At which strain along [110] under uniaxial stress does the transverse strain of Zn5Ni4Ag (P4/mmm) come to -0.59 %, within 0.05 %? Calculations with PBE, run in SIESTA, are used to settle this. The available settings are -1.5, -0.75, +0.75 and +1.5 %, and runs at any other setting are not possible.

At +0.75 %, the starting point, the result is -0.31 %.

It is known that a crystal that is stretched in one direction usually shrinks across it. With the value so far too high, the workflow continues on the side this indicates and calculates +1.5 %, which yields -0.57 %.

The value is close enough to the target, and the workflow ends the search at this point.